### Finding the biaxial strain in the (001) plane that gives AlGa2P3 (I-4m2) its wanted minimum direct gap

This search asks at which biaxial strain in the (001) plane AlGa2P3 (I-4m2) reaches a minimum direct gap of 1.745 eV, within 0.010 eV. Quantum ESPRESSO 7.5 with PBEsol supplies the values. Only the settings -1.5, -0.75, 0, +0.75 and +1.5 % are available for a run, and the search stays within them.

We start at 0 % and obtain 1.668 eV. The result lies below the target, and one run leaves the direction open. We therefore calculate at −1.5 % and find 1.741 eV. This meets the target of 1.745 eV within the tolerance, after two runs in total.